# The maximum zone-centre phonon frequency without LO shift of crystals that contain cadmium: selecting a candidate with a desired value

To find a crystal with a maximum zone-centre phonon frequency without LO shift of 569.1 cm⁻¹, within 20.0 cm⁻¹, among 10 crystals that contain cadmium, the candidates are calculated successively with PBE in VASP. Earlier calculations provide the volume per atom for every candidate, as given in the following table.

```
candidate	structure	volume per atom (Å³)
LiMgCdPd	F-43m	17.29
Cd3Sn3Se5S	P3m1	32.93
GaInCdO4	R3m	13.32
ZnCdTe2	P-4m2	32.83
HgCdSe2	P-4m2	30.33
MgCdS2	P3m1	24.56
CdSnF6	R-3	16.67
CaCd2P2	P-3m1	22.79
ZnCd2SeS2	P3m1	25.25
MnCdS2	P3m1	24.10
```

Previous results for crystals that contain cadmium indicate that the maximum zone-centre phonon frequency without LO shift is mostly lower where the volume per atom is larger. This relation informs the selection. Cd3Sn3Se5S is calculated first and gives 208.6 cm⁻¹. To raise the result, the search moves to a smaller volume per atom, selecting CdSnF6 (16.67 Å³). The value obtained is 568.1 cm⁻¹. The result matches the target of 569.1 cm⁻¹, so this crystal is the one sought.